Finding the strain along [001] under uniaxial stress that gives GeSn5N8 (F-43m) a target mean nearest-neighbour distance

Runs with SCAN in VASP 6.6.1 are used to find the strain along [001] under uniaxial stress at which the mean nearest-neighbour distance of GeSn5N8 (F-43m) equals 2.063 Å within 0.001 Å. Calculations are available only at the following settings: -3, -1.5, 0, +1.5 and +3 %.

The search begins at 0 %, with a result of 2.056 Å. So far the result is too low. It is known that stretching a crystal usually moves its atoms apart. The search therefore continues with +3 % and obtains 2.063 Å. That falls within the tolerance, which ends the search. It took two runs in total.